Calculations with r2SCAN in VASP tell us at which biaxial strain in the (100) plane the effective hole mass of K2Hg3Ge2S8 (C2) equals 0.868 mₑ within 0.004 mₑ. The available runs use -1, -0.5, 0, +0.5 and +1 %, and nothing lies in between.

Starting at +1 %, we find 0.950 mₑ. The search starts at the end of the available range, but the value there is too high. As a result, every remaining candidate lies on one side, and 0 % comes next. It yields 0.903 mₑ. The last step goes the right way but not far enough, so we move on to −0.5 %. It gives 0.884 mₑ. The last two runs, joined by a straight line, point to about −0.92 %. At −1 %, the nearest available setting, we find 0.865 mₑ. With this value inside the tolerance, no further run is needed.